The density of YAlO3 (R-3) is to be brought to 5.06 g/cm³, within 0.01 g/cm³, by choosing the pressure. PBEsol calculations in GPAW are used. Runs can be made at 0, 2, 4 and 8 GPa only.

At 0 GPa, the first result is 4.86 g/cm³. The last result was too low. In general, pressure raises the density. This led to 4 GPa as the next setting, with a result of 4.96 g/cm³.

By a linear estimate, the target lies at about 8.0 GPa. The run is made at 8 GPa, the nearest possible setting. It yields 5.06 g/cm³. The value is within the tolerance of the target, so the search stopped.